For LuAlO3 (R3c), the biaxial strain in the (0001) plane is sought that yields a minimum direct gap of 7.23 eV, with a tolerance of 0.03 eV. Answers are obtained from HSE06@PBE calculations carried out with GPAW 26.7.0. The geometries used here were obtained from an earlier relaxation with PBEsol. The set of settings at which runs were possible comprises -0.8, 0, +0.8 and +1.6 % and no others.

We begin at 0 %, which gives 7.06 eV. The result falls short of the target. As the direction of the dependence is not yet known, a further run at -0.8 % is performed, yielding 7.24 eV. The value thus meets the target of 7.23 eV within the stated tolerance, and the search ends here after two runs.